The search covers 13 crystals that contain silicon. Sought: a longitudinal speed of sound of 7.268 km/s within 0.200 km/s, calculated with PET-OMat-S in UPET, one candidate per run. Candidates and their volume per atom from prior calculations:

```json
[
  {"candidate": "Mn4Co2SiSn (P-4m2)", "volume per atom (Å³)": 12.274},
  {"candidate": "Si5Ge3SnC3 (Cm)", "volume per atom (Å³)": 16.391},
  {"candidate": "Si7Ge (Amm2)", "volume per atom (Å³)": 20.768},
  {"candidate": "VNiSi (P-62m)", "volume per atom (Å³)": 12.266},
  {"candidate": "Ti2V2Si3Sn (Pm)", "volume per atom (Å³)": 15.493},
  {"candidate": "La2Ni4Si3Ge (Amm2)", "volume per atom (Å³)": 16.634},
  {"candidate": "Zr2TaSi2 (P4/mbm)", "volume per atom (Å³)": 17.723},
  {"candidate": "Ti2PdIrSi4 (Pm)", "volume per atom (Å³)": 14.661},
  {"candidate": "Hf2TiTaSi4 (Pmmm)", "volume per atom (Å³)": 16.522},
  {"candidate": "Si3Ge3Sn2 (Cm)", "volume per atom (Å³)": 25.221},
  {"candidate": "TiSi2C3 (P3m1)", "volume per atom (Å³)": 11.431},
  {"candidate": "Si5SnC6 (P31m)", "volume per atom (Å³)": 11.330},
  {"candidate": "Co6Pd2Si7Ge (Pm)", "volume per atom (Å³)": 12.761}
]
```

Guide for the search: in crystals that contain silicon, earlier results pair a larger volume per atom mostly with a lower longitudinal speed of sound.

Run 1: Si5Ge3SnC3. Result 6.738 km/s. A smaller volume per atom should raise the result. Candidate Ti2V2Si3Sn (15.493 Å³) gives 6.388 km/s. The value for Ti2V2Si3Sn went the wrong way. The volume per atom is evidently not the only factor. Being below the target, this result points to a crystal with a smaller volume per atom. Co6Pd2Si7Ge, whose volume per atom is 12.761 Å³, gives 6.329 km/s. Contrary to the expected trend, Co6Pd2Si7Ge ends up further from the target. The volume per atom does not account for everything. Since the value is below the target, Si5SnC6 follows, with its smaller volume per atom of 11.330 Å³. It gives 9.988 km/s. A straight line through the last two results puts the target at a volume per atom of about 12.394 Å³. Nearest among those left: Mn4Co2SiSn (12.274 Å³), giving 6.128 km/s. From a linear estimate the target lies at a volume per atom of about 11.995 Å³. VNiSi, with 12.266 Å³, comes nearest of those left and gives 7.139 km/s. This crystal is the one sought. Search complete.